On the biaxial strain in the (0001) plane required for a prescribed volume per atom of ZrHfN2 (P-6m2)

We determine the biaxial strain in the (0001) plane at which the volume per atom of ZrHfN2 (P-6m2) reaches 11.874 Å³ to within 0.020 Å³, using PBEsol calculations performed with GPAW 26.7.0. In the present work, only the settings 0, +0.8, +1.6 and +2.4 % were accessible to calculation.

An initial calculation at +0.8 % yields 11.732 Å³. The current value is too low. As stretching a crystal usually gives it more volume, the appropriate next setting is +2.4 %, for which the calculation returned 12.031 Å³.

The straight line through the preceding two runs meets the target at roughly +1.56 %. At the nearest available setting, +1.6 %, the result is 11.880 Å³. The result agrees with the target of 11.874 Å³ within the tolerance, which concludes the search.